### Which strain along [0001] under uniaxial stress yields the wanted volume per atom for Mg6ZnS7 (R-3m)

At what strain along [0001] under uniaxial stress does Mg6ZnS7 (R-3m) have a volume per atom of 17.51 Å³, within 0.02 Å³? PBE runs in VASP 6.6.1 are used to find out. At -1.5, -0.75, 0, +0.75 and +1.5 % a run is possible, and at no other setting.

Run one: 0 %, giving 17.64 Å³.

Current value: too high. It is known that stretching a crystal usually gives it more volume. Accordingly, −1.5 % comes next and gives 17.50 Å³.

That is within the tolerance of the target, so the search ends.

By interpolation between runs, about −1.393 % would give exactly 17.51 Å³.